A crystal with a target Debye temperature among crystals of four elements

To find which of 14 crystals of four elements reaches a Debye temperature of 709.7 K (within 10.0 K), I ran MACE-MPA-0 in MACE 0.3.16 on one candidate after another.

Here is the volume per atom for each candidate, taken from earlier calculations:

| candidate | structure | volume per atom (Å³) |
|---|---|---|
| Y2ScAlO6 | P-6m2 | 13.0 |
| SrAg4PbO4 | C2 | 19.0 |
| NbAlCoCu | P4mm | 13.4 |
| HfWSiC | R3m | 14.0 |
| AlGaAg2Se4 | I-4 | 25.6 |
| ZrHfCoP | Pm | 16.3 |
| CoNiIrSi6 | I4mm | 14.0 |
| MgZnSn2O6 | Cm | 12.8 |
| BaHf2SnO6 | P4/mmm | 14.6 |
| LaFePtSi2 | I-4m2 | 17.4 |
| ZrVCN | P4/mmm | 10.8 |
| HfMoTe2Se2 | P2/m | 25.9 |
| CaMnPBr | P4/mmm | 23.4 |
| Al2In6Sb5As3 | C2 | 31.9 |

For crystals of four elements, earlier results show that those with a larger volume per atom mostly have a lower Debye temperature, so I used that to guide the choice. For Al2In6Sb5As3, my first candidate, the Debye temperature is 204.2 K. That is too low. The next candidate has a smaller volume per atom. It is ZrVCN, at 10.8 Å³, and it gives 715.4 K. So this crystal is the answer, after two runs.